**Search over biaxial strain in the (001) plane for a target in-plane stress of AlCo2CuO4 (C2/m)**

Using SIESTA with PBE, we change the biaxial strain in the (001) plane for AlCo2CuO4 (C2/m) until its in-plane stress lies within 0.500 GPa of -2.331 GPa. You can run the calculation at -1.5, -0.75, +0.75 and +1.5 %, but at no other setting.

We start at +0.75 % and obtain 2.428 GPa.
So far the result is too high, and more stretching needs more tensile stress. The search therefore moves to -1.5 % and obtains -5.090 GPa.
A linear estimate based on the last two runs gives about -0.67 %. The closest setting available is -0.75 %, with -2.495 GPa.
The result is close enough to -2.331 GPa, and the search ends here.

All runs described above appear below in the order in which they were carried out.

| strain (%) | in-plane stress (GPa) |
|---|---|
| 0.75 | 2.428 |
| -1.5 | -5.090 |
| -0.75 | -2.495 |